### The biaxial strain in the (001) plane that gives BaCaTi2O6 (Imm2) a chosen band gap

The question here is at which biaxial strain in the (001) plane the band gap of BaCaTi2O6 (Imm2) reaches 2.31 eV, within 0.01 eV. It is answered with PBEsol calculations in VASP 6.6.1. For this question the available runs cover -2, -1, 0, +1 and +2 % only.

Starting at 0 %, the calculation gives 2.27 eV.

The value is too low so far, and with a single data point the direction is not yet known. The second run, at -1 %, comes out at 2.31 eV. This result lies within the tolerance, and the search ends.